Here, 12 crystals with the wurtzite structure are candidates. One of them should have a band gap of 3.44 eV, within 0.10 eV. The candidates are calculated one by one with LAK, using VASP. Before these calculations, the structures had been relaxed with PBEsol.

For each candidate, the mean atomic mass is known in advance. The values are as follows.

\begin{tabular}{lr}
\hline
candidate & mean atomic mass (u) \\
\hline
MgO & 20 \\
ZnS & 49 \\
ZnTe & 96 \\
CdS & 72 \\
WN & 99 \\
TaN & 97 \\
MgTe & 76 \\
HgTe & 164 \\
SiGe & 50 \\
CdTe & 120 \\
TaP & 106 \\
InAs & 95 \\
\hline
\end{tabular}

The choice is guided by earlier results for crystals with the wurtzite structure. In these, a higher mean atomic mass mostly went with a smaller band gap.

The first candidate is ZnTe. Its band gap comes out as 2.21 eV. The value is too low. The next candidate, CdS, has a lower mean atomic mass (72 u). For it, 2.04 eV is obtained. The result for CdS moved away from the target. This goes against the rule of thumb. So the mean atomic mass is not all that counts. The search is continued. Since the value falls short, we look for a lower mean atomic mass and choose SiGe, with 50 u. Its result is 1.02 eV. Against the rule of thumb, SiGe led away from the target. Clearly, the mean atomic mass does not decide everything. Further candidates are tried. As the result is too low, MgO is taken next, its mean atomic mass of 20 u being lower. The calculation gives 4.32 eV. Too high a value is found. Next comes ZnS, whose mean atomic mass is higher, at 49 u. The result is 3.40 eV. The crystal sought has therefore been found.